Looking through films that contain tellurium for the right ionisation energy

We had 9 films that contain tellurium and wanted one with an ionisation energy of 5.357 eV, give or take 0.050 eV. Each candidate took its own revPBE calculation in SIESTA, one after the other. All the crystal structures had been relaxed beforehand with PBEsol, and those were the structures the calculations used. The table below gave the band gap for every candidate, taken from earlier calculations.

<table>
<tr><th>candidate</th><th>crystal structure</th><th>film</th><th>band gap (eV)</th></tr>
<tr><td>Cd3TeSeS(11-20)</td><td>P3m1</td><td>6.5 Å</td><td>1.85</td></tr>
<tr><td>GeTe(11-20)</td><td>R3m</td><td>12.5 Å</td><td>0.63</td></tr>
<tr><td>AgInTe2(11-20)</td><td>R3m</td><td>6.6 Å</td><td>0.19</td></tr>
<tr><td>Pb4TeSe3(100)</td><td>C2/m</td><td>21.4 Å</td><td>0.66</td></tr>
<tr><td>Pb5Te3Se2(010)</td><td>C2/m</td><td>9.5 Å</td><td>0.87</td></tr>
<tr><td>Ag2Te(010)</td><td>P2_1/c</td><td>4.4 Å</td><td>0.45</td></tr>
<tr><td>Mg6Te5Se(10-10)</td><td>P-3m1</td><td>3.6 Å</td><td>0.60</td></tr>
<tr><td>Ge2Sb2Te5(010)</td><td>Cm</td><td>6.0 Å</td><td>0.48</td></tr>
<tr><td>MnCdTe2(11-20)</td><td>P-3m1</td><td>4.1 Å</td><td>0.66</td></tr>
</table>

Earlier results for films that contain tellurium showed that those with a larger band gap mostly had a higher ionisation energy. We used that to guide the choice.

First up was Mg6Te5Se(10-10). Its ionisation energy was 4.233 eV.

To bring the value up, the next pick had a larger band gap. It was Cd3TeSeS(11-20), whose band gap was 1.85 eV, and the result was 5.437 eV.

With the result above the target, we chose Pb5Te3Se2(010), which had a smaller band gap at 0.87 eV, and got 4.357 eV.

The search came up empty. What we had computed, together with the rule behind the search, put the wanted band gap between 0.87 eV and 1.85 eV. When we went through the candidates not yet tried, none of them had a band gap in that interval. Our closest result was 5.437 eV, for Cd3TeSeS(11-20).